Worked exercise: setting the elastic constant C11 of GaP (zinc blende) through the pressure

Task: find the pressure that gave GaP (zinc blende) an elastic constant C11 of 146.7 GPa, to within 1.0 GPa. The calculations were done with PBEsol in Quantum ESPRESSO 7.5. The available settings were 0, 2, 4 and 8 GPa, and no calculations were made between or beyond them.

The search started with a run at 0 GPa, which gave 134.6 GPa. With the first run at the end of the available range and its result too low, every remaining candidate lay on one side. We took 4 GPa next and obtained 150.9 GPa.

Since the results at 0 GPa and 4 GPa bracketed the target, we tried 2 GPa, which lies between them, and obtained 143.7 GPa. The runs for 2 GPa and 4 GPa, neighbours among the available settings, lay on either side of 146.7 GPa. Both were outside the tolerance, so no setting was found. The nearer result was 143.7 GPa for 2 GPa. Along a straight line between the two results, the target would have been reached at about 2.8 GPa.